Pressure as a means of setting the mean nearest-neighbour distance of Ga2InP3 (Imm2)

We determine the pressure at which the mean nearest-neighbour distance of Ga2InP3 (Imm2) reaches 2.3506 Å to within 0.0030 Å, using LDA calculations in CP2K. The settings considered here are limited to 0, 2, 4 and 8 GPa.

The first calculation, at 0 GPa, gives 2.3665 Å. The result to date is too high. It is established that pressure usually brings the atoms closer together, so the search continues with 2 GPa, for which a value of 2.3489 Å is obtained.

Agreement with 2.3506 Å is thus achieved within the tolerance, concluding the search after two runs. Interpolating between the calculated points, the target of 2.3506 Å itself would be attained at about 1.81 GPa.